We calculate the minimum direct gap of MgGeP2 (I-42d) with PBEsol in the unnamed plane-wave code at several values of the strain along [001] under uniaxial stress until it equals 1.289 eV within 0.008 eV. The available settings are 0, +0.8, +1.6 and +2.4 %, and no others.

A first run at +2.4 % yields 1.461 eV. With the extreme setting the value is too high, which leaves settings on one side only. +1.6 % comes next and gives 1.404 eV. A linear estimate puts the target at about -0.01 %, so 0 % is next and gives 1.294 eV. The target of 1.289 eV is met within the tolerance, and the search stops here.